This section follows a search for the biaxial strain in the (0001) plane at which the mean nearest-neighbour distance of WMoN2 (P-3m1) equals 2.2131 Å within 0.0008 Å, using SevenNet-l3i5 in SevenNet. It is worth keeping in mind that the runs are limited to a fixed set of settings, namely 0, +1.2, +2.4 and +3.6 %.

The search begins at 0 %, where the value is 2.1978 Å.

As stretching a crystal usually moves its atoms apart, and the present value is too low, the search moves towards +2.4 %. With this setting we obtain 2.2092 Å.

A linear estimate based on the last two runs places the target at roughly +3.2 %. At +3.6 %, the closest setting we can use, the result is 2.2129 Å.

This agrees with the target within the tolerance, which concludes the search.